For H5C9SClO (P-1), the pressure is varied until the lattice parameter b equals 8.424 Å within 0.020 Å. Each run uses r2SCAN+D3(BJ) in the unnamed plane-wave code. The available settings are restricted to 0, 1, 2, 3 and 4 GPa.

A first calculation at 4 GPa gives 8.366 Å.

3 GPa is chosen next because the value so far is too low and pressure usually shortens the lattice parameters. It gives 8.412 Å.

The result matches 8.424 Å within the tolerance. The search ends here.